### Searching among crystals that contain iridium for a chosen density of states near the Fermi level

Here we search among 8 crystals that contain iridium for a crystal with a density of states near the Fermi level of 0.494 states/eV per atom, give or take 0.050 states/eV per atom. Each candidate is calculated separately with PBE in FLEUR. Before these calculations, the crystal structures had already been relaxed with a different method, r2SCAN.

We already know the mean atomic mass for all candidates, and it is listed below.

```
candidate         mean atomic mass (u)
Cu2Ir (I4/mmm)                   106.4
Pt6RhIr (P-6m2)                  183.2
Ti3Ir (Pm-3n)                     84.0
IrRe3 (I4/mmm)                   187.7
IrRuSiGe (P4mm)                   98.5
VIrRuGe (P4mm)                   104.2
Al3Cu2Ir (Cmmm)                   66.7
Al3Ir (P6_3/mmc)                  68.3
```

Earlier results for crystals that contain iridium show that those with a higher mean atomic mass mostly have a higher density of states near the Fermi level as well, and we can use this to guide our choice.

For Al3Ir, the first candidate, the result is 0.240 states/eV per atom. That falls short of the target, so we move to a higher mean atomic mass and calculate IrRuSiGe (98.5 u). The result is 0.465 states/eV per atom. Since this result falls within the tolerance, we have found the crystal that matches 0.494 states/eV per atom, after two runs.